PBEsol calculations in VASP locate the biaxial strain in the (100) plane that gives SrLaGaO4 (I4mm) a volume per atom of 12.93 Å³, within 0.01 Å³. We can run calculations only at -1.5, -1, -0.5 and 0 %.

The first run, at 0 %, gives 13.16 Å³. The current result is too high, and stretching a crystal usually gives it more volume. The search therefore tries -0.5 % next and obtains 13.08 Å³. A straight line through the last two runs reaches the target at about -1.44 %. The nearest available setting is -1.5 %, which gives 12.93 Å³. This lies within the tolerance around the target of 12.93 Å³, so the search stops after three runs.

The runs described above appear below in chronological order.

```
strain (%)  volume per atom (Å³)
0                          13.16
-0.5                       13.08
-1.5                       12.93
```